### Minimum direct gap of NaCNO (R3m) as a function of pressure

I wanted to know at which pressure the minimum direct gap of NaCNO (R3m) reaches 6.36 eV, within 0.02 eV. I answered this with calculations using HSE06@PBE in GPAW 26.7.0. The structures used here were relaxed beforehand with PBEsol. I can only run the calculation at the following settings: 0, 4, 8 and 12 GPa.

The first run, at 0 GPa, gives 6.06 eV. My first run used a setting at one end of the range, and its value came out too low. That leaves only the settings on one side, so I ran 8 GPa next. It gives 6.32 eV. Since the step went the right way but stopped short, I continued to 12 GPa, which gives 6.36 eV. I accepted this value, since it lies within the tolerance, and made no further runs.